Search over thickness of a film with (0001) faces for a target density of states near the Fermi level in Ti (hcp)

The question addressed here is what thickness of a film with (0001) faces gives Ti (hcp) a density of states near the Fermi level of 1.50 states/eV per atom, within 0.03 states/eV per atom. It is answered by a sequence of PBE calculations in ABINIT. Calculations are available only at the following settings: 7, 11.6, 16.2 and 20.9 Å.

The search begins at 20.9 Å, where the result is 1.38 states/eV per atom.
At the extreme setting used first, the value was too low. This leaves only the settings on one side to be tried. The run at 11.6 Å gives 1.51 states/eV per atom.
The deviation from the target is within the tolerance, and the search stops here.